Which of 16 crystals that contain strontium has an elastic constant C44 of 29 GPa, within 1 GPa? The elastic constant C44 was calculated with PET-MAD-S 1.6 in UPET 0.3.1, one candidate at a time.

Earlier calculations give the following values of volume per atom for the candidates.

```
candidate,volume per atom (Å³)
SrAl2Ga2 (P-3m1),23.96
SrMg2Sb2 (P-3m1),30.29
BaSrF4 (P4/nmm),17.95
BaSrMg4As4 (P-3m1),26.05
RbSr2AsI2 (P-6m2),39.38
Sr3P2O8 (R-3m),12.76
SrLa2In (Heusler),33.30
SrZnAu5 (I-4m2),19.76
SrZnSi3 (I4mm),19.05
BaSrLi2Cl6 (P4/mmm),22.30
SrMgCl4 (R-3m),24.78
SrSn2 (P6/mmm),32.68
SrHfCl2 (P-3m1),21.39
SrIn2 (P6/mmm),31.58
Sr2LaIn (Heusler),36.21
SrMgF4 (R-3m),13.01
```

Earlier results for crystals that contain strontium show that those with a larger volume per atom mostly have a lower elastic constant C44. This guides the choice of the next candidate. The first candidate is BaSrMg4As4, whose elastic constant C44 comes out at 40 GPa. Too high, so we looked for a larger volume per atom. The choice is SrSn2, whose volume per atom is 32.68 Å³, and the result is 17 GPa. A straight line through the last two results puts the target at a volume per atom of about 29.22 Å³. Of the crystals left, SrMg2Sb2 comes nearest (30.29 Å³), and it gives 29 GPa. This crystal meets the target of 29 GPa and is the one we wanted. The search took three runs.